The question to be answered is which of 12 films with (010) faces that contain tungsten has a surface energy of 2.9 J/m², within 0.1 J/m². The surface energy is calculated for one candidate at a time with PET-MAD-S 1.6 in UPET.

The following values of the mean nearest-neighbour distance are available from earlier calculations.

| candidate | crystal structure | film | mean nearest-neighbour distance (Å) |
|---|---|---|---|
| W3MoSi8(010) | Immm | 7.9 Å | 2.5372 |
| W3Mo(010) | Cmmm | 4.4 Å | 2.6053 |
| HfTiW2O8(010) | Cmmm | 3.4 Å | 1.9328 |
| Ca2WN2(010) | C2/m | 5.2 Å | 2.0942 |
| AlWO4(010) | P2_1/c | 9.0 Å | 1.8531 |
| W2SiGe3(010) | Amm2 | 7.0 Å | 2.5885 |
| TiW(010) | Cmmm | 6.8 Å | 2.6841 |
| ZrTiW2N2(010) | Amm2 | 3.5 Å | 2.0363 |
| NbW(010) | Cmmm | 6.8 Å | 2.7439 |
| AgW3(010) | Cmmm | 8.8 Å | 2.6530 |
| TaWMo(010) | Fmm2 | 9.2 Å | 2.6890 |
| WSiGe(010) | Cmcm | 16.1 Å | 2.5913 |

For films with (010) faces that contain tungsten, earlier results indicate that the surface energy is mostly higher where the mean nearest-neighbour distance is larger. This trend is used in choosing the next candidate.

The first candidate is TiW(010), and its surface energy is found to be 2.7 J/m². This is too low, so a crystal with a larger mean nearest-neighbour distance is taken next: NbW(010), whose mean nearest-neighbour distance is 2.7439 Å. It gives 2.9 J/m². This crystal is therefore the one sought, and the search is ended.